Selection among crystals that contain gallium of a crystal with a prescribed minimum direct gap

It is asked which of 10 crystals that contain gallium has a minimum direct gap of 2.3 eV, within 0.1 eV. The minimum direct gap is calculated with HSE06@PBE in GPAW 26.7.0 for one candidate at a time. Prior to these calculations, the structures had been relaxed with PBE.

Values of the mean atomic mass, known beforehand for every candidate, are collected in the following table.

\begin{tabular}{lr}
\hline
candidate & mean atomic mass (u) \\
\hline
Al3Ga2In3N8 (P3m1) & 42.31 \\
Ga4TeSe2S (Cm) & 74.56 \\
Al2GaN3 (P3m1) & 27.62 \\
AlGaO3 (I4/mcm) & 28.94 \\
Ga3InN4 (Amm2) & 47.50 \\
GaN (rock salt) & 41.87 \\
Ga3AlAs4 (P-43m) & 66.98 \\
K4LiGaF8 (C2/m) & 27.50 \\
Ga2HgTe4 (I-4) & 121.49 \\
Ga2CS (P3m1) & 45.88 \\
\hline
\end{tabular}

Earlier results for crystals that contain gallium show that those with a higher mean atomic mass mostly have a smaller minimum direct gap. This is used to guide the choice of candidates.

1. The first candidate is Al3Ga2In3N8, for which a minimum direct gap of 1.5 eV is obtained.
2. To raise the result, a crystal with a lower mean atomic mass is required, and AlGaO3, with 28.94 u, is selected. It gives 1.7 eV.
3. This result is too low, so a crystal with a lower mean atomic mass is taken next: K4LiGaF8, with a mean atomic mass of 27.50 u. It gives 6.9 eV.
4. This result is too high, so a crystal with a higher mean atomic mass is taken next: Al2GaN3, with a mean atomic mass of 27.62 u. It gives 4.1 eV.

After four runs, the search was ended without a match. On the basis of the results obtained and the rule that guided the search, the wanted crystal would be expected to have a mean atomic mass between 27.62 u and 28.94 u, but none of the untried candidates falls in that interval. The closest result was obtained for AlGaO3, with 1.7 eV.